### The density of Os (hcp) and the share of Os replaced by Co that delivers it

The question is simple: for which share of Os replaced by Co does the density of Os (hcp) come to 20.89 g/cm³, within a margin of 0.70 g/cm³? Calculations with PBEsol in VASP 6.6.1 supply the answer. The calculations can only be run at a fixed set of settings, however: 0, 16.7, 66.7, 83.3 and 100 %.

The first run, at 0 %, gives 22.72 g/cm³. The search began at an extreme setting, and the result came out too high. That leaves settings on one side only. Trying 66.7 % next gives 15.16 g/cm³.

A linear estimate from the last two runs points to roughly 16 %, so the next run is at 16.7 %, the nearest available, giving 20.95 g/cm³. That lies within the tolerance, and no further runs are needed.